# Search for a target electron affinity among films that contain aluminium

This section searches 9 films that contain aluminium for one whose electron affinity is 2.0 eV, within 0.1 eV. Each candidate is calculated separately with PBEsol in Quantum ESPRESSO. Before these calculations, the structures had been relaxed with PBE. Values of band gap from earlier calculations are available for all candidates and are given below.

| candidate | crystal structure | film | band gap (eV) |
|---|---|---|---|
| Al5AsP3N(100) | – | 8 Å, N at the surface | 1.2 |
| Al2PN(11-20) | P3m1 | 7.0 Å | 1.5 |
| ScAlO3(001) | C2/m | 19.2 Å | 3.8 |
| RbAlO2(010) | Pna2_1 | 4.0 Å | 2.2 |
| AlB2AsP2(11-20) | P3m1 | 7.0 Å | 0.7 |
| Al2BAs3(11-20) | P3m1 | 7.7 Å | 0.8 |
| Al3B3SbN5(11-20) | – | 9 Å, Sb at the surface | 1.0 |
| AlGaInP3(010) | Imm2 | 8.0 Å | 1.2 |
| Al2AsP(11-20) | R3m | 9.9 Å | 0.8 |

The choice was guided by a trend found in earlier results for films that contain aluminium: where the band gap is larger, the electron affinity is mostly smaller. The first candidate is Al3B3SbN5(11-20), with a calculated electron affinity of 3.7 eV. The result lies above the target, so RbAlO2(010), whose band gap is larger at 2.2 eV, is calculated next. It yields 2.0 eV. This crystal is therefore the one sought.